Controlling the band gap of In2AsP (R3m) by biaxial strain in the (0001) plane

At what biaxial strain in the (0001) plane does the band gap of In2AsP (R3m) reach 0.18 eV within 0.01 eV? Runs with r2SCAN+rVV10 in VASP settle this. The crystal structures had been relaxed beforehand with PBE. Calculations are available only at -2.4, -1.2, 0 and +1.2 %, so the answer must be chosen from these settings.

The first run, at -1.2 %, gives 0.29 eV.

With the value above the target and no slope available from one run, a second run is made at +1.2 %, giving 0.18 eV.

With this result inside the tolerance, the search stops.